### Searching crystals that contain cadmium for a wanted band gap

Among 11 crystals that contain cadmium, I'm looking for one whose band gap comes to 1.50 eV, within 0.20 eV. Method: mBJ in VASP, one candidate per run. The crystal structures were relaxed with PBEsol beforehand. Here is the known mean atomic mass for every candidate:

| candidate | structure | mean atomic mass (u) |
|---|---|---|
| ZnCd7S8 | P3m1 | 69 |
| Cd2TeSe | R3m | 108 |
| Sc2CdO4 | R3m | 38 |
| ZrCdO3 | R3c | 50 |
| ZnCdO2 | Pmc2_1 | 52 |
| Cd6SeS5 | P3m1 | 76 |
| In2CdO4 | spinel | 58 |
| CdF2 | fluorite | 50 |
| CdPb3Se3S | R3m | 125 |
| Cd2SnS3 | P-3m1 | 73 |
| MgCdO2 | P-4m2 | 42 |

Past results on crystals that contain cadmium point one way. A higher mean atomic mass usually comes with a smaller band gap, and that helps decide what to try.

ZrCdO3 goes first and comes out at 4.63 eV.

That's too high, so next is a crystal with a higher mean atomic mass: Cd2TeSe, at 108 u. It gives 1.43 eV.

This result fits, so this crystal is the answer and the search ends.